Calculations with PBE0@PBE in GPAW 26.7.0 are used to locate the biaxial strain in the (100) plane at which WTeO6 (Cmmm) has a band gap of 3.687 eV, within 0.030 eV. The structures were taken from an earlier relaxation with r2SCAN. Calculations are available only at -1.6, -0.8, 0, +0.8 and +1.6 %.

A first calculation at 0 % yields 3.571 eV.
Since the result is too low and its dependence on the setting is not yet known, a second run follows at +1.6 %. It yields 3.252 eV.
A straight line through the last two runs reaches the target at about -0.58 %. The nearest available setting is -0.8 %, which gives 3.705 eV.
The result is close enough to 3.687 eV to lie within the tolerance, so the search stops here.